This search looks for the strain along [100] under uniaxial stress that brings the mean nearest-neighbour distance of SnSiO4 (Cmmm) to 1.837 Å, within 0.001 Å, using r2SCAN in VASP. Runs are possible only at -1, -0.5, 0, +0.5 and +1 %.

Starting at 0 %: 1.833 Å. Next run: +0.5 %, chosen because the value is too low and stretching a crystal usually moves its atoms apart. It gives 1.837 Å. This is within the tolerance, so the search ends.